The aim is the pressure that brings the lattice parameter a of Ga3B2Sb2P3 (R3m) to 3.69 Å within 0.01 Å. The calculations use PBE in VASP 6.6.1. Calculations are available only at 0, 2, 4 and 8 GPa.

Starting at 2 GPa, we obtain 3.77 Å.

The value so far is too high. Since pressure usually shortens the lattice parameters, the next run used 8 GPa, which gave 3.69 Å. This result lies within the tolerance, which ends the search after two runs.